### Searching crystals of space group P2/c for a target minimum optical phonon frequency

Among 9 crystals of space group P2/c, I search for a minimum optical phonon frequency of 150 cm⁻¹ within 4 cm⁻¹, using PET-OMAD-S in UPET 0.3.1 for one candidate after another.

Each candidate's mean atomic mass is known beforehand and appears below.

| candidate | mean atomic mass (u) |
|---|---|
| In2AuSb2 | 134 |
| MgWSe4 | 87 |
| Mg2ZnSn2 | 70 |
| NbAlO4 | 31 |
| ZnWSe4 | 94 |
| ScNbO4 | 34 |
| YTaS4 | 66 |
| MgWO4 | 45 |
| MgWS4 | 56 |

In earlier results for crystals of space group P2/c, the minimum optical phonon frequency mostly falls as the mean atomic mass rises, so a higher mean atomic mass points to a lower minimum optical phonon frequency. I picked candidates on that basis. Starting with In2AuSb2, I obtain a minimum optical phonon frequency of 26 cm⁻¹. Too low, so next comes MgWO4 with a lower mean atomic mass of 45 u, giving 97 cm⁻¹. The result is too low. I move to a lower mean atomic mass and try NbAlO4 (31 u), which gives 149 cm⁻¹. So this crystal is the one I was looking for, found after three runs.